# Ionisation energy of films that contain magnesium: selection of a candidate

This section searches 16 films that contain magnesium for an ionisation energy of 6.35 eV, with a tolerance of 0.10 eV. The ionisation energy of each candidate is computed in turn with SIESTA 5.4.2 at the LDA level.

For each candidate, the band gap is already known from earlier calculations and is shown in the table.

```
candidate	crystal structure	film	band gap (eV)
Mg3Zn2O5(110)	–	7 Å, Zn at the surface	1.0
MgGeO3(001)	Pnma	9.9 Å	1.8
MgCdTeS(11-20)	R3m	6.5 Å	2.0
MgO(001)	rock salt	6.3 Å	3.9
Mg2ZnCdO4(001)	–	12 Å, Cd at the surface	0.6
MgCdS2(11-20)	P3m1	6.0 Å	2.7
MgCdTe2(11-20)	P3m1	4.6 Å	2.8
MgZnSe2(10-10)	P6_3mc	10.8 Å	1.8
MgPbTeSe(11-20)	R3m	6.4 Å	0.4
MgSnCS(11-20)	R3m	5.7 Å	0.2
MgZn3O4(11-20)	P3m1	4.8 Å	2.1
MgF2(100)	rutile	13.9 Å	6.4
Mg4Se3S(11-20)	R3m	10.3 Å	2.8
MgGeAs2(110)	I-42d	10.6 Å	0.9
MgZnSeS(11-20)	P3m1	12.1 Å	2.5
CaMgS2(10-10)	R-3m	5.6 Å	2.1
```

The choice was guided by earlier results for films that contain magnesium, in which a larger band gap mostly comes with a higher ionisation energy.

The search begins with MgCdTeS(11-20), which gives 5.75 eV. Since the value is too low, the next candidate should have a larger band gap. MgCdS2(11-20) (2.7 eV) is chosen and gives 6.36 eV. With this result the search is complete: this crystal is the one required.